Calculations with UPET 0.3.1 at the PET-OMAD-S level are employed to determine the share of Au replaced by Cu at which the formation energy of Au5Sn (R32) equals −0.041 eV/atom within 0.004 eV/atom. It should be kept in mind that the available settings are limited to 0, 40, 60, 80 and 100 %.

The search begins at 0 %, where the result is −0.053 eV/atom. A value that is too low at the very end of the range leaves only the settings on one side to be tried, and the search accordingly moved to 60 %, where the result was −0.018 eV/atom. The target lies between the results at 0 % and 60 %, so the next run is made at 40 %, in between, and gives −0.034 eV/atom. No available setting satisfies the target of −0.041 eV/atom. The results for the adjacent settings 0 % and 40 % lie on either side of it without coming within the tolerance, and the nearer of them, 40 %, gives −0.034 eV/atom. Interpolating linearly between the two suggests that the target would be reached at about 25 %.